### The biaxial strain in the (001) plane needed for a given volume per atom of NbWMo2 (Pm)

At which biaxial strain in the (001) plane does the volume per atom of NbWMo2 (Pm) reach 16.81 Å³, within 0.06 Å³? Calculations with PBE in VASP answer the question. Calculations are available only at -3, -1.5, 0, +1.5 and +3 %.

The calculation at 0 %, the first in the series, gives 16.39 Å³.

The value found up to this point is too low. Stretching a crystal usually gives it more volume, so the search moves to +1.5 %, where the result is 16.65 Å³.

On a straight line through the last two runs, the target falls at roughly +2.4 %. The next run is therefore at +3 %, which gives 16.95 Å³.

Since +1.5 % and +3 % are neighbouring settings whose results bracket the target of 16.81 Å³, and neither is within the tolerance, no setting fits. The best available is +3 %, giving 16.95 Å³. Joining the two results by a straight line suggests about +2.3 %.

Each of the runs described so far appears in the table below, in the order in which it was carried out.

```
strain (%)  volume per atom (Å³)
0                          16.39
1.5                        16.65
3                          16.95
```